The biaxial strain in its plane at which WS2 (single layer) reaches a target maximum zone-centre phonon frequency without LO shift

We ask at which biaxial strain in its plane the maximum zone-centre phonon frequency without LO shift of WS2 (single layer) reaches 411.8 cm⁻¹ within 0.6 cm⁻¹, and answer this with MACE-MPA-0 calculations in MACE 0.3.16. We compute this quantity only at -0.75, 0, +0.75 and +1.5 %.

The search begins at -0.75 %, which yields 425.1 cm⁻¹. Because the first run sits at an extreme setting and its value exceeds the target, every remaining candidate lies on one side. The next run uses 0 % and yields 421.2 cm⁻¹. A linear estimate from the last two runs puts the target near +1.81 %, so we run at +1.5 %, the closest available setting, and obtain 412.2 cm⁻¹. This run satisfies the tolerance and completes the search.